### Pressure required for a given band gap of HfTiPb2O6 (P4/mmm)

The target is a band gap of 1.52 eV for HfTiPb2O6 (P4/mmm), to within 0.01 eV. The setting varied is pressure, and each run uses PBEsol in VASP 6.6.1. The data cover the settings 0, 5, 10, 15 and 20 GPa and no others.

Starting at 0 GPa yields 1.61 eV. Too high a value at the very first setting, which lies at one end of the range, leaves settings on one side only. Of these, 5 GPa is tried next and gives 1.59 eV. A straight line through the last two runs reaches the target at about 22.5 GPa. The nearest available setting is 20 GPa, which gives 1.51 eV. With that, the result lies within the tolerance, and the search stops after three runs.